Which of these 14 crystals of space group P3m1 that contain lead has a mean nearest-neighbour distance of 2.7097 Å, to within 0.0300 Å? We work through them one at a time with PBEsol in VASP 6.6.1.

Below is the mean atomic mass of each candidate, known before the search starts.

```
candidate	mean atomic mass (u)
Cd4Pb2SeS5	92
GaSnPbH	99
GePb2S3	97
HgPb3Te3S	155
ZnPb3Se4	125
Cd2Pb2SeS3	102
GeSn2Pb	129
Si3Ge3PbC	65
Zn5PbTe6	108
HgSnPbSe3	127
Ge3Pb2C3	84
Si2Pb	88
HgPb2S3	119
ZnPb4TeSe4	134
```

For crystals of space group P3m1 that contain lead, earlier results show a mean nearest-neighbour distance that is mostly larger where the mean atomic mass is higher. We let this guide which candidate to try.

Our first calculation is for Si3Ge3PbC: 2.2527 Å. Since we fell short, we look for a higher mean atomic mass. Cd2Pb2SeS3, at 102 u, gives 2.6463 Å. A linear estimate from the last two results points to a mean atomic mass of about 108 u. The closest remaining candidate is Zn5PbTe6, at 108 u. It gives 2.6658 Å. Below target, so we go to ZnPb3Se4, whose mean atomic mass is higher at 125 u. Result: 2.7024 Å. The result lies within the tolerance, so this crystal is the one we wanted.